## Finding the strain along [001] under uniaxial stress that gives ZnO (P4_2/mnm) the wanted maximum zone-centre phonon frequency without LO shift

So here's the problem: for ZnO (P4_2/mnm), what strain along [001] under uniaxial stress gives a maximum zone-centre phonon frequency without LO shift of 554.43 cm⁻¹, to within 0.70 cm⁻¹? We'll work it out with PBE calculations in VASP 6.6.1. Runs exist for -1, 0, +1 and +2 %. Those are the only settings we can pick from.

Our first setting is 0 %, and it gives 549.98 cm⁻¹. That's too low, but one run doesn't tell us which way to go, so we try +2 % next. It gives 541.31 cm⁻¹. A linear estimate from the last two points puts the target near −1.0 %. So we go to −1 %, the closest available setting, and get 554.74 cm⁻¹. That meets the target of 554.43 cm⁻¹ within the tolerance. The search took three runs in total.